The aim here is to find the biaxial strain in the (0001) plane for which AlN (wurtzite) has a minimum optical phonon frequency of 241.0 cm⁻¹, to within 0.7 cm⁻¹. Calculations were carried out with VASP 6.6.1 at the PBE level. Runs are available at -2, -1, 0, +1 and +2 % and at no other settings.

At −1 %, the calculated value is 233.4 cm⁻¹. The result is under the target. A second calculation at +1 %, performed to find out which direction to follow, gives 240.7 cm⁻¹. This meets the target within the tolerance, and the search is therefore complete.